Which of 10 crystals that contain indium has an effective electron mass of 0.08 mₑ, within 0.02 mₑ? The effective electron mass is calculated for one candidate at a time, with PBE in SIESTA 5.4.2. All structures come from an earlier relaxation with PBEsol. The table below shows the minimum direct gap for each candidate. The values come from earlier calculations.

\begin{tabular}{lrr}
\hline
candidate & structure & minimum direct gap (eV) \\
\hline
In2BN3 & Cmc2\_1 & 1.42 \\
YSc2In3N6 & Cm & 1.15 \\
VInC2 & P6\_3mc & 1.34 \\
Y6ScInN8 & C2/m & 0.71 \\
ScInN2 & C2/m & 1.19 \\
In7AsP6 & Cm & 0.65 \\
Al2In3P5 & R3m & 1.41 \\
LuGa2InO6 & P-3m1 & 1.84 \\
AlGaIn2S6 & P-6m2 & 0.40 \\
YSc2InN4 & I-4m2 & 0.71 \\
\hline
\end{tabular}

Earlier results for crystals that contain indium show a trend. Those with a larger minimum direct gap mostly have a larger effective electron mass. We use this to guide the choice.

1. We start with VInC2, which gives 0.76 mₑ.
2. This is too high, so the next candidate has a smaller minimum direct gap: AlGaIn2S6, with 0.40 eV. It gives 0.09 mₑ.

The result is close enough to the target of 0.08 mₑ. This crystal is the answer, found after two runs.